Tuning the volume per atom of Ni (fcc) by pressure

The study seeks the pressure at which Ni (fcc) has a volume per atom of 10.51 Å³, within 0.03 Å³. We run SevenNet-0 in SevenNet to find it. Runs are available at 0, 3, 6 and 12 GPa and at no other setting.

Our first run uses 3 GPa and returns 10.62 Å³. With the value too high, the study turns to the side that the physics favours, because pressure lowers the volume per atom. It runs 12 GPa and obtains 10.26 Å³. Drawing a straight line through the last two results places the target near 5.7 GPa. We take 6 GPa, the nearest setting we can use, and obtain 10.49 Å³. With this the search reaches 10.51 Å³ within the tolerance and stops.

We collect all runs in the following table, in the order in which they are made.

```
pressure (GPa),volume per atom (Å³)
3,10.62
12,10.26
6,10.49
```